At which pressure does ZrO2 (fluorite) reach a mean nearest-neighbour distance of 2.2267 Å, within 0.0010 Å? This is determined by calculations with SevenNet-0 in SevenNet. Calculations are available only at 0, 2, 4 and 6 GPa.

The search starts at 0 GPa, which gives 2.2297 Å. Value so far: too high. Physically, pressure usually brings the atoms closer together. The search therefore moves to 2 GPa, with the result 2.2232 Å. Between 0 GPa and 2 GPa, which are neighbours in the set of settings, the result crosses 2.2267 Å without coming within the tolerance. Closest: 0 GPa, 2.2297 Å. Estimated position of 2.2267 Å by linear interpolation: about 0.9 GPa.